### Search among crystals that contain magnesium for a given band gap

Goal: a band gap of 4.3 eV, within 0.2 eV, among 12 crystals that contain magnesium. One candidate per run, calculated with LDA in VASP. The following mean nearest-neighbour distances come from earlier calculations on the candidates.

```
candidate              mean nearest-neighbour distance (Å)
MgZn2O3 (I4/mmm)                                      2.10
Mg3Ag4Pt4Pb (Pmm2)                                    2.73
MgCdGe (half-Heusler)                                 2.73
Mg2CdHg2S5 (I-4m2)                                    2.47
Mg2Cd2SeS3 (Pmm2)                                     2.47
SrMgO2 (R-3m)                                         2.27
MgAg (CsCl type)                                      2.81
MgS (P4_2/mnm)                                        2.41
MgSiN2 (Pna2_1)                                       1.82
CaMg4O5 (Immm)                                        2.09
Mg2SiSnN4 (I-4)                                       1.87
Mg4Al3In (R-3m)                                       2.97
```

Among crystals that contain magnesium, earlier results show that a larger mean nearest-neighbour distance mostly goes with a smaller band gap. This guides the choice of candidates.

The first candidate is MgAg, with a band gap of 0.0 eV.

This is too low, so the next candidate has a smaller mean nearest-neighbour distance: MgSiN2, with 1.82 Å. It gives 4.3 eV.

The crystal therefore meets the target 4.3 eV, which completes the search.